# Screening films that contain lutetium for a target density of states near the Fermi level

This search aims to find which of 11 films that contain lutetium reaches a density of states near the Fermi level of 1.438 states/eV per atom, to within 0.040 states/eV per atom. The calculations use PBEsol in VASP, one crystal after another. The table below gathers the mean nearest-neighbour distance of each candidate, taken from earlier calculations.

| candidate | crystal structure | film | mean nearest-neighbour distance (Å) |
|---|---|---|---|
| LuSc2S3(110) | – | 11 Å, Lu at the surface | 2.5566 |
| BaLu2Zr(11-20) | P-6m2 | 6.9 Å | 3.1988 |
| LuInCu2(110) | Heusler | 9.1 Å | 2.7450 |
| LuSe(110) | – | 10 Å, Lu at the surface | 2.7361 |
| LiLu2Pt(110) | Heusler | 4.8 Å | 2.7809 |
| Lu2BiP(11-20) | R-3m | 8.0 Å | 2.7497 |
| LuYMgAl(110) | F-43m | 5.1 Å | 3.0219 |
| CeLu2Hf3N6(110) | – | 7 Å, Lu at the surface | 2.2611 |
| LuS(110) | rock salt | 9.4 Å | 2.6101 |
| Lu2ScAg3(110) | – | 7 Å, Lu at the surface | 2.8792 |
| LuB2(11-20) | – | 10 Å, Lu at the surface | 2.0260 |

Past results for films that contain lutetium suggest that a larger mean nearest-neighbour distance mostly comes with a higher density of states near the Fermi level. The search leans on that tendency when picking candidates.

The calculation begins with Lu2BiP(11-20) and returns 0.303 states/eV per atom. Being too low, the result points towards a larger mean nearest-neighbour distance, so LuYMgAl(110) is tried next. Its mean nearest-neighbour distance is 3.0219 Å, and it yields 1.416 states/eV per atom. The search ends with LuYMgAl(110), which gives 1.416 states/eV per atom, close enough to 1.438 states/eV per atom, after two runs in all.